Task: find which of 12 crystals of three elements has a band gap of 9.51 eV within 0.30 eV, calculating the band gap with HSE12s in VASP 6.6.1 for one candidate at a time. Structures: relaxed with HSE06+D3 before these calculations. Already available for all candidates is the mean atomic mass:

```
candidate  structure  mean atomic mass (u)
Al2Cd2Se5      P-3m1                    75
GeSeS         P2_1/c                    61
GeSeS             Pc                    61
PbH3F           Pnma                    46
GeH3F         P2_1/c                    19
SiH3F         P2_1/c                    10
Ca2Al2Se5      P-3m1                    59
Mg2Al2Se5      P-3m1                    55
H3CF          P2_1/c                     7
SiSeS           P2/m                    46
Zn2Al2Se5      P-3m1                    64
As2Te2S         R-3m                    87
```

The choice is guided by earlier results for crystals of three elements: a higher mean atomic mass mostly means a smaller band gap.

The first run, for PbH3F, gives 5.70 eV.

Below the target, so a lower mean atomic mass is needed: SiH3F, at 10 u, gives 7.75 eV.

Too low. Next is H3CF, whose mean atomic mass is lower (7 u). Result: 9.34 eV.

This crystal is therefore the answer, found after three runs.